Which of the crystals of space group I-4 has the wanted band gap

Which of 10 crystals of space group I-4 has a band gap of 5.6 eV, within 0.2 eV? To find out, I calculated the band gap with PBE in VASP for one candidate after another. I took the crystal structures as relaxed with PBEsol and did not relax them again.

Here are the candidates with their mean atomic mass, which I had before the search.

```
candidate	mean atomic mass (u)
TlGe2AsN4	60.1
Al4As3PO16	25.8
MgGa2GeN4	36.6
Al2AsPO8	24.0
VGaSe4	72.8
MgAg2SiTe4	97.3
AlPO4	20.3
VAlSe4	65.6
MgZn4S5	44.6
MgAg2GeTe4	102.9
```

For crystals of space group I-4, the earlier data suggest a pattern: the mean atomic mass and the band gap mostly move in opposite directions. So when I needed a smaller band gap, I looked at candidates with a higher mean atomic mass. For the first candidate, TlGe2AsN4, I obtained 0.0 eV. To bring the value up, I turned to a crystal with a lower mean atomic mass. That was AlPO4, at 20.3 u, which gave 5.7 eV. AlPO4 gives 5.7 eV, close enough to 5.6 eV. In total I needed two runs.